I want to find the strain along [001] under uniaxial stress at which InTe (rock salt) has a volume per atom of 30.372 Å³, within 0.020 Å³. For this, I run PBE calculations in GPAW 26.7.0. I can run the calculations only at the following settings: -3, -2, -1 and 0 %.

At 0 %, the first calculation yields 30.726 Å³. The last run left the value too high. Given that stretching a crystal usually gives it more volume, the next setting should be -2 %. With it I get 30.366 Å³. With this the target is met, and I close the search after two runs.